Calculations with r2SCAN in VASP are used to find the biaxial strain in the (100) plane at which BPO4 (I-4) attains a band gap of 7.868 eV, to within 0.020 eV. Runs can be carried out at 0, +1, +2 and +3 %, and at no other setting.

The opening run is made at 0 % and gives 8.276 eV. The value from the first run, made at the end of the available range, is too high. The search accordingly moves to the settings that remain on one side, beginning with +2 %, which gives 8.009 eV. The last two runs, joined by a straight line, point to roughly +3.1 %. At +3 %, the closest setting that can be used, the result is 7.864 eV. The target of 7.868 eV is thereby met within the tolerance, and the search ends after three runs.

The runs are summarized below in the sequence in which they were made.

```
strain (%)	band gap (eV)
0	8.276
2	8.009
3	7.864
```